Question: at which biaxial strain in the (0001) plane does the minimum direct gap of Ga3InS4 (P3m1) reach 2.1 eV, within 0.1 eV? We answer it with calculations using r2SCAN+D3(BJ) in VASP 6.6.1. The available settings are -1, 0, +1 and +2 %. There are no runs at any other setting.

The first calculation, at 0 %, yields 1.8 eV. Too low, and one run alone gives no direction. At +1 % the result is 1.6 eV. On a straight line through the last two results, the target sits at about -1.5 %. At -1 %, the nearest setting, we get 2.1 eV. That is close enough to 2.1 eV, within the tolerance, so the search ends after three runs.